## Picking one of the crystals of space group Cmmm by its minimum direct gap

The question: which of 10 crystals of space group Cmmm has a minimum direct gap of 3.4 eV, within 0.1 eV? The minimum direct gap is calculated with PW91 in VASP, one candidate at a time. These calculations use structures that were relaxed with PBE.

For each candidate, the mean atomic mass is already known:

| candidate | mean atomic mass (u) |
|---|---|
| Ta2O5 | 63.13 |
| Cs4HBr2F | 88.93 |
| ZrTi3O8 | 30.23 |
| ZrSiO4 | 30.55 |
| Cs4HI2F | 100.68 |
| SnSiO4 | 35.13 |
| ZrHf3O8 | 62.89 |
| ZrHfO4 | 55.62 |
| HfSiO4 | 45.10 |
| SiGeO4 | 27.45 |

Earlier results for crystals of space group Cmmm show a trend. Those with a higher mean atomic mass mostly have a larger minimum direct gap. We use this to guide the choice. The first candidate is ZrTi3O8. Its minimum direct gap comes out as 2.0 eV. The result is too low. Ta2O5 has a higher mean atomic mass, namely 63.13 u. It comes out at 2.8 eV. Linear estimate from the last two results: mean atomic mass about 87.81 u. Closest remaining candidate Cs4HBr2F (88.93 u) gives 3.5 eV. This crystal is the one sought. The search took three runs.